Which of the crystals that contain arsenic has the elastic constant C44 we want?

The search here runs through 11 crystals that contain arsenic, looking for an elastic constant C44 of 36.02 GPa within 2.00 GPa. Each candidate is calculated in turn with PET-OMAD-S, using UPET 0.3.1. The table below lists the volume per atom of each candidate, taken from earlier calculations.

| candidate | structure | volume per atom (Å³) |
|---|---|---|
| Al3AsP2 | P-3m1 | 16.580 |
| WSiAs | P4/nmm | 15.131 |
| Al4SbAs2P | P-42m | 23.682 |
| AlGa2BAs4 | P3m1 | 20.431 |
| KSnAs | P6_3mc | 30.765 |
| AlGaIn2As4 | P3m1 | 25.476 |
| CaSn2BiAs | P3m1 | 29.732 |
| Ga3AsN2 | I-4m2 | 14.537 |
| Ga4As3P | P-43m | 22.021 |
| GaInAs2 | P-4m2 | 25.426 |
| VWAsC | R3m | 12.536 |

Previous results offer a hint for crystals that contain arsenic: where the volume per atom is larger, the elastic constant C44 is mostly lower.

The first candidate is Ga3AsN2, and its elastic constant C44 comes out as 77.70 GPa. Too high, then. Next is Al4SbAs2P, whose volume per atom of 23.682 Å³ is larger, and it yields 45.57 GPa. Joining the last two results with a straight line points to a volume per atom of roughly 26.400 Å³. That makes AlGaIn2As4, with 25.476 Å³, the next choice. It returns 24.67 GPa. By a linear estimate from the last two results, the target lies near a volume per atom of 24.502 Å³. The closest remaining candidate is GaInAs2, at 25.426 Å³, which yields 37.69 GPa. That matches the target of 36.02 GPa, so this crystal is the one sought.